Among 12 crystals that contain silver, one with a volume per atom of 11.2 Å³ within 0.6 Å³ is sought. Candidates are calculated one after another using SevenNet-l3i5 in SevenNet 0.13.0.

Already known for all candidates is the mean atomic mass, shown in the table below.

```json
[
  {"candidate": "NiAg", "structure": "R-3m", "mean atomic mass (u)": 83},
  {"candidate": "Ag2PdSn", "structure": "Heusler", "mean atomic mass (u)": 110},
  {"candidate": "Co3Ag3Sn2", "structure": "R3m", "mean atomic mass (u)": 92},
  {"candidate": "AlGaAg2O4", "structure": "C2/m", "mean atomic mass (u)": 47},
  {"candidate": "AgAuPb8", "structure": "C222", "mean atomic mass (u)": 196},
  {"candidate": "Ag3Sb", "structure": "Pmm2", "mean atomic mass (u)": 111},
  {"candidate": "Cd2AgAuBi2", "structure": "R3m", "mean atomic mass (u)": 158},
  {"candidate": "TlAg2AsO4", "structure": "I-42m", "mean atomic mass (u)": 70},
  {"candidate": "Rb2AgSbBr6", "structure": "Fm-3m", "mean atomic mass (u)": 88},
  {"candidate": "AgSn3", "structure": "Cmmm", "mean atomic mass (u)": 116},
  {"candidate": "NiCuAgPd", "structure": "Cm", "mean atomic mass (u)": 84},
  {"candidate": "Ba2LiAgF6", "structure": "Fm-3m", "mean atomic mass (u)": 50}
]
```

The choice of candidates rests on a trend seen in earlier results for crystals that contain silver, where a higher mean atomic mass mostly comes with a larger volume per atom.

The first candidate is Cd2AgAuBi2, with a volume per atom of 26.2 Å³. Since the result is too high, TlAg2AsO4 is chosen next for its lower mean atomic mass (70 u). Its calculation yields 16.8 Å³. The value lies above the target. The search therefore moves to AlGaAg2O4, with a lower mean atomic mass of 47 u, and obtains 11.3 Å³. The target of 11.2 Å³ is reached by AlGaAg2O4, with 11.3 Å³, after three runs.